This section follows a search for the pressure that gives SiO2 (P4_32_12) a lattice parameter c of 6.114 Å, within 0.040 Å, the lattice parameter c being calculated with PET-MAD-S 1.6 in UPET. It should be kept in mind that the available settings are restricted to 0, 2.5, 5, 7.5 and 10 GPa, and no calculation can be performed between or beyond them.

The first run, at 0 GPa, gives 6.933 Å. It is known that pressure usually shortens the lattice parameters. With the current value too high, this fixes the side on which the search must continue, and the run with 2.5 GPa returned 6.549 Å. A straight line through the last two runs reaches the target at about 5.3 GPa. The nearest available setting is 5 GPa, which gives 6.336 Å.

Taking the last two results as lying on a straight line gives an estimate of about 7.6 GPa for the target. The closest setting available is 7.5 GPa, where the calculation gives 6.202 Å. On a linear estimate based on the last two runs the target lies at roughly 9.1 GPa. Of the settings available, 10 GPa comes closest, and there the result is 6.105 Å. This meets the target 6.114 Å within the tolerance, which concludes the search after five runs.